Which biaxial strain in the (0001) plane gives Sb2Te2S (R3m) the mean nearest-neighbour distance we want

Goal: find the biaxial strain in the (0001) plane at which the mean nearest-neighbour distance of Sb2Te2S (R3m) is 2.898 Å, give or take 0.001 Å. The calculations are done with PET-MAD-S 1.6+D3(BJ) in UPET. The available settings are -0.5, 0, +0.5 and +1 %, and no others can be run.

We start at -0.5 % and get 2.889 Å. The value so far is too low. Since stretching a crystal usually moves its atoms apart, the next setting to try is 0 %, and it gives 2.893 Å.

A straight line through the last two runs reaches the target at about +0.63 %. The nearest available setting is +0.5 %, which gives 2.898 Å. That lands within the tolerance, so we are done after three runs.